Which of the 11 crystals of space group C2/m that contain oxygen has a Debye temperature within 10.0 K of 267.7 K? I calculated the candidates in turn with MACE-MPA-0, using MACE. Listed here is the volume per atom of each candidate, as obtained in earlier calculations.

| candidate | volume per atom (Å³) |
|---|---|
| HfTi2SiO8 | 10.392 |
| In2SiGeO7 | 12.949 |
| GdGa3O6 | 12.854 |
| GaInCu2O4 | 12.915 |
| Sr2HfPbO6 | 14.536 |
| LaTaPb2O6 | 15.837 |
| Ti3Pb2O8 | 14.116 |
| LuYSi2O7 | 13.071 |
| Ba2TiRuO6 | 13.757 |
| Mg4ZrSiO8 | 11.143 |
| V2Cd2O7 | 14.961 |

Among crystals of space group C2/m that contain oxygen, a larger volume per atom has generally gone together with a lower Debye temperature in earlier results. The selection here is guided accordingly.

The first candidate is Ba2TiRuO6, with a calculated Debye temperature of 440.7 K. Since the result is above the target, I chose a crystal with a larger volume per atom, namely LaTaPb2O6 (15.837 Å³), which gave 272.6 K. This crystal is therefore the one that was sought.